At which pressure does the mean nearest-neighbour distance of Hf2SnSe6 (Immm) come to 2.7841 Å, within 0.0020 Å? This was answered with PBE calculations in VASP. Runs were possible only at 0, 1, 2 and 4 GPa.

The first run, at 0 GPa, gave 2.7953 Å. The value so far was too high. Since pressure usually brings the atoms closer together, the next run used 2 GPa, which gave 2.7720 Å.

A straight line through the last two runs reached the target at about 1.0 GPa. The nearest available setting, 1 GPa, gave 2.7833 Å. The tolerance was met at this point, and the search for 2.7841 Å was complete.

All runs described above are listed below in the order in which they were made.

```
pressure (GPa),mean nearest-neighbour distance (Å)
0,2.7953
2,2.7720
1,2.7833
```